### Finding the pressure that sets the mean nearest-neighbour distance of Rh (fcc)

For Rh (fcc) we seek the pressure that brings its mean nearest-neighbour distance to 2.6781 Å, allowing a tolerance of 0.0020 Å. The calculations are run with GFN1-xTB in tblite 0.8.0. We are restricted to the settings 0, 2.5, 5, 7.5 and 10 GPa, since runs are possible at these and at no others.

A first calculation at 0 GPa yields 2.7194 Å. It is known that pressure usually brings the atoms closer together. With the present result too high, that points us towards 2.5 GPa, and the calculation there gives 2.7081 Å. The straight line through the last pair of points crosses the target at about 9.1 GPa, so the next run is at 10 GPa, the nearest setting. It yields 2.6784 Å. This lies within the tolerance, so we are finished after three runs.